The target is a density of 3.734 g/cm³ ± 0.090 g/cm³ for MgTi2O5 (Cmcm). The required share of Ti replaced by Sn is found from LDA runs in Quantum ESPRESSO. The accessible settings are restricted to 0, 25, 50, 75 and 100 %.

The run at 75 % returns 5.157 g/cm³.

Too high, but the trend is not yet known. A second run at 25 % yields 4.269 g/cm³.

The step went the right way but not far enough, so 0 % follows. It gives 3.776 g/cm³.

The result lies within tolerance, so the search stops after three runs.